How to find the biaxial strain in the (0001) plane that gives LaCuO2 (R-3m) a wanted band gap

At which biaxial strain in the (0001) plane does the band gap of LaCuO2 (R-3m) reach 2.927 eV, within 0.010 eV? We answer this with calculations using PBEsol+U in VASP. The structures used here were relaxed beforehand with PBE, another method. Runs are available at -1.5, -0.75, 0, +0.75 and +1.5 % and at no other settings.

The first run, at -1.5 %, gives 3.114 eV.

The value from the first run, made at the end of the range, is too high. The remaining settings all lie on one side, so -0.75 % comes next. It yields 3.067 eV.

A linear estimate from the last two runs points to about +1.48 %. The nearest setting available is +1.5 %, and there the result is 2.853 eV.

A straight line through the last two runs reaches the target at about +0.72 %. The nearest available setting is +0.75 %, which gives 2.934 eV.

At +0.75 % we get 2.934 eV, which meets the target. The search needed four runs.